The question here is at which biaxial strain in the (110) plane the volume per atom of WO3 (ReO3 type) comes within 0.03 Å³ of 14.14 Å³. I answered it with PBEsol calculations in VASP. The answer has to come from runs at -1, 0, +1 and +2 %, as I cannot run at any other setting.

At 0 %, the first run gives 13.81 Å³. The current value is too low. From physics, stretching a crystal usually gives it more volume. The next setting is therefore +1 %, and there the value is 13.98 Å³. Taking the last two runs and joining them by a straight line gives about +1.9 % for the target. Running +2 %, the closest available, gives 14.14 Å³. I accepted this value, since it lies within the tolerance, and made no further runs.